**Al4SbAs3 (R3m): pressure needed for a given volume per atom**

Target: a volume per atom of 23.485 Å³ (within 0.100 Å³) for Al4SbAs3 (R3m). The pressure is varied and each setting is calculated with r2SCAN in VASP. The answer is limited to the computed settings, which are 0, 2, 4 and 8 GPa.

A first calculation at 0 GPa yields 24.447 Å³. The last result is too high. As pressure lowers the volume per atom, the next candidate is 4 GPa, whose run gives 23.218 Å³. Since the target falls between the runs at 0 GPa and 4 GPa, the next run is at 2 GPa, between them. The result is 23.792 Å³. The search ends without a setting that satisfies the tolerance. The results for the neighbours 2 GPa and 4 GPa lie on either side of 23.485 Å³. The better of the two is 4 GPa, at 23.218 Å³. Linear interpolation between them suggests a setting of about 3.1 GPa.

All runs described above are listed below in the order in which they were made.

| pressure (GPa) | volume per atom (Å³) |
|---|---|
| 0 | 24.447 |
| 4 | 23.218 |
| 2 | 23.792 |